Matching a target Young's modulus within a set of elemental crystals

We want to find, among 8 elemental crystals, one with a Young's modulus of 40 GPa (within 10 GPa). Each candidate is calculated in turn using MS2 in VASP 6.6.1. For each candidate we already have the volume per atom from earlier calculations:

```
candidate,structure,volume per atom (Å³)
Te,P3_121,32.72
Au,fcc,16.88
Nb,bcc,18.06
V,bcc,13.14
Pd,fcc,14.61
W,bcc,15.74
Mo,bcc,15.58
Cu,fcc,11.13
```

For elemental crystals, earlier results show that those with a larger volume per atom mostly have a lower Young's modulus. That helps decide which candidate to try next.

For the first calculation I took Cu. The result is 190 GPa. Too high, so the next choice is Nb, whose volume per atom is larger at 18.06 Å³. The result is 65 GPa. Since the result is too high, I moved to a crystal with a larger volume per atom, namely Te (32.72 Å³), which gives 46 GPa. This crystal matches the target within tolerance, which ends the search.